### Selecting, from films that contain magnesium, a crystal of given electron affinity

This section searches 11 films that contain magnesium for one whose electron affinity equals 3.674 eV, allowing a deviation of 0.090 eV. Each candidate is calculated separately in VASP with LAK. Prior to these calculations, the crystal structures were relaxed with r2SCAN. Previous calculations have established the band gap of each candidate. The table below presents these values.

```
candidate,crystal structure,film,band gap (eV)
MgHg2Te3(100),I-4m2,9.2 Å,1.28
Mg2Ge(311),antifluorite,17.3 Å,0.18
MgHf2O5(001),Cmcm,10.4 Å,3.95
MgCd2Te2Se(010),Cm,11.2 Å,2.27
KMgBi(100),P4/nmm,12.2 Å,0.50
MgF2(101),rutile,10.3 Å,6.84
MgZn2O3(010),Imm2,19.4 Å,2.18
MgHg2S3(11-20),P3m1,4.1 Å,2.23
MgBe2As2(11-20),P-3m1,11.3 Å,1.17
Mg5ZnO6(010),Cmmm,6.3 Å,2.80
MgSiN2(010),Pna2_1,16.2 Å,3.60
```

In selecting candidates, use is made of the observation, based on earlier results for films that contain magnesium, that a larger band gap is mostly associated with a smaller electron affinity. The calculation for MgHf2O5(001), taken first, gives 1.786 eV. Since the result falls short of the target, the next candidate is chosen with a smaller band gap. This is Mg2Ge(311), with a band gap of 0.18 eV, and its calculation yields 3.644 eV. This crystal is therefore the one that was sought, and the search ends after two runs.